For ZrWSi (P-62m), we look for the share of Zr replaced by V that gives a formation energy of -0.307 eV/atom (within 0.010 eV/atom). Calculations with r2SCAN in GPAW will tell us. Runs are possible at 0, 33.3, 66.7 and 100 %, and at no other setting.

The first run is at 100 %. It gives -0.284 eV/atom. The first run sat at the edge of the available settings. Its result was too high, so every remaining candidate lies on one side. We try 33.3 % and get -0.434 eV/atom.

Now the target is bracketed. It falls between the values at 33.3 % and 100 %. We run at 66.7 %, in between. The result is -0.340 eV/atom. The search ends without a match. Settings 66.7 % and 100 % are neighbours, and the target of -0.307 eV/atom falls between their results. Neither result is close enough. The nearer one is 100 %, at -0.284 eV/atom. Drawing a straight line between them, we would expect the target at about 86 %.